**Volume per atom of SnPb2Se3 (I4/mmm) as a function of pressure**

For SnPb2Se3 (I4/mmm), the pressure is sought that gives a volume per atom of 27.174 Å³ to within 0.100 Å³. Each setting is evaluated with PET-OMat-S in UPET. Calculations are available only at 0, 1, 2 and 4 GPa, so the question can be answered only for these settings.

Starting at 0 GPa, the calculation returns 29.300 Å³. It is known that pressure lowers the volume per atom. With the current value too high, the search therefore continues at 1 GPa, where the result is 28.705 Å³. From a straight line through the latest two points, the target is expected at about 3.6 GPa. The next run therefore uses 4 GPa, the closest available setting, and yields 27.172 Å³. The result is close enough to the target value of 27.174 Å³, so the search ends after three runs.